Target: a minimum direct gap of 1.242 eV ± 0.010 eV for InAlN2 (Cm). Runs with PBEsol in GPAW vary the biaxial strain in the (100) plane until the target is met. Runs are possible only at -1.2, 0, +1.2 and +2.4 %.

Starting at 0 %, the calculation returns 1.196 eV. The value lies below the target, and a single point gives no direction. We therefore try +1.2 % and get 1.099 eV.

The value moved away from the target. We turn around and try -1.2 %, which gives 1.268 eV. No setting reaches 1.242 eV within the tolerance. -1.2 % and 0 % are neighbours, and their results bracket the target, but neither lies within the tolerance. The closest is -1.2 %, with 1.268 eV. A straight line between the two results reaches 1.242 eV at about -0.8 %.

Here are the runs, listed in the order in which they were carried out.

| strain (%) | minimum direct gap (eV) |
|---|---|
| 0 | 1.196 |
| 1.2 | 1.099 |
| -1.2 | 1.268 |